One candidate at a time, calculations with LDA in GPAW determine the band gap until one of 10 crystals that contain magnesium gives 0.588 eV within 0.050 eV.

For each candidate, the mean nearest-neighbour distance is already known from earlier calculations:

\begin{tabular}{lrr}
\hline
candidate & structure & mean nearest-neighbour distance (Å) \\
\hline
MgNiSb & half-Heusler & 2.570 \\
Mg6BiAs3 & Cm & 2.649 \\
Mg3TeS2 & P3m1 & 2.471 \\
MgZn2S3 & Cm & 2.307 \\
LiMg2Ga & Heusler & 2.827 \\
CsMgAgSe2 & P-4m2 & 2.844 \\
Mg3Zn2Cd3Se8 & Pm & 2.484 \\
Mg2ZrSnO6 & Fm-3m & 2.147 \\
Mg6SbAs3 & Cm & 2.647 \\
Mg2ZnCu3 & R-3m & 2.565 \\
\hline
\end{tabular}

In earlier results for crystals that contain magnesium, the band gap is mostly smaller when the mean nearest-neighbour distance is larger. The candidates are chosen with this in mind.

CsMgAgSe2 comes first and gives 0.363 eV. Too low. A candidate with a smaller mean nearest-neighbour distance follows, namely LiMg2Ga at 2.827 Å, and yields 0.000 eV. Against the rule of thumb, LiMg2Ga lands further from the target. The mean nearest-neighbour distance is not all that counts. Since the value lies below the target, the search picks Mg6BiAs3, whose mean nearest-neighbour distance of 2.649 Å is smaller. It gives 0.488 eV. By a linear estimate, the target corresponds to a mean nearest-neighbour distance of about 2.613 Å. Of the candidates left, Mg6SbAs3 with 2.647 Å comes closest and returns 0.594 eV. This crystal meets the target of 0.588 eV, so no further candidate follows.